Which of these 10 crystals that contain germanium reaches an effective hole mass of 0.20 mₑ within 0.04 mₑ? Running them in turn with LDA in VASP 6.6.1.

Below is the band gap for every candidate, taken from earlier calculations.

| candidate | band gap (eV) |
|---|---|
| SiGe2SnO8 (C2/m) | 2.20 |
| GeSnC6 (P-42m) | 0.67 |
| Si11Ge (C2) | 0.44 |
| ZrTiGe2O6 (P4mm) | 1.37 |
| TaAlGe2O6 (Fm-3m) | 2.00 |
| SiGe2 (Pmn2_1) | 0.37 |
| Si5GeC6 (P3m1) | 1.65 |
| ZrGeO4 (R-3m) | 1.79 |
| Si5Ge2SnC4 (R3) | 0.44 |
| ZrHf2Ge3O9 (P4/mmm) | 1.41 |

We pick using a trend seen before in crystals that contain germanium. Those with a larger band gap mostly have a larger effective hole mass. The trend is not assumed beyond crystals that contain germanium.

First candidate: Si5GeC6. Effective hole mass: 0.61 mₑ. The value is too high. With a smaller band gap of 1.37 eV, ZrTiGe2O6 is next and gives 0.61 mₑ. Over target, so smaller band gap next. Candidate GeSnC6, band gap 0.67 eV. Result: 0.42 mₑ. Too high. Next comes Si11Ge, whose band gap is smaller at 0.44 eV. Its result is 0.21 mₑ. This is the one. We stop here.